Search among crystals of space group R-3 for a target elastic constant C33

We searched 9 crystals of space group R-3 for one with an elastic constant C33 of 17.5 GPa (within 2.0 GPa). Candidates were calculated one after another with PET-OMat-S+D3(BJ) in UPET 0.3.1.

Earlier calculations had given the formation energy for every candidate, as shown in the following table.

```
candidate  formation energy (eV/atom)
Cu2GeCl6                        −0.85
LaScB2S6                        −1.25
HfSn2S6                         −0.87
ZnSnS3                          −0.58
YScB2S6                         −1.24
BiSbI6                          −0.73
LuScB2S6                        −1.23
HgSnS3                          −0.39
ScInB2S6                        −0.86
```

Earlier results had shown that, for crystals of space group R-3, the formation energy and elastic constant C33 mostly move in opposite directions, a higher formation energy going with a lower elastic constant C33. This informed the choice.

We started with LaScB2S6, which gave 69.5 GPa. This was too high, so a crystal with a higher formation energy came next: BiSbI6, whose formation energy is −0.73 eV/atom. It gave 17.9 GPa. This crystal met 17.5 GPa, which ended the search after two runs.